Here we look for a crystal with a formation energy of -1.650 eV/atom, within 0.030 eV/atom, among 12 crystals of space group Ama2. One candidate at a time is calculated with PBE+U using VASP.

We already know the mean atomic mass of all candidates. It is listed below.

\begin{tabular}{lr}
\hline
candidate & mean atomic mass (u) \\
\hline
Fe2SnBi3O8 & 70.38 \\
Ni2Ag2Si2O7 & 38.56 \\
Na2Co2Si2O7 & 25.54 \\
V3Fe2PbO8 & 42.84 \\
Tl2Fe2Ge2O7 & 59.82 \\
Mn2PbO4 & 54.44 \\
V3MnO4F4 & 28.98 \\
Gd2Mn3Ru & 96.73 \\
Na2Ni2Si2O7 & 25.50 \\
Co2Ag2Si2O7 & 38.60 \\
CrIn2Fe3O9 & 39.54 \\
VCoO2F2 & 29.98 \\
\hline
\end{tabular}

Since earlier results for crystals of space group Ama2 show that a higher mean atomic mass mostly comes with a higher formation energy, the mean atomic mass gives us a hint about where to look.

To start, we calculate V3MnO4F4 and obtain -2.751 eV/atom. This is too low, so a crystal with a higher mean atomic mass is taken next: Tl2Fe2Ge2O7, with 59.82 u. It gives -1.671 eV/atom. This is the crystal we were looking for, so the search is finished.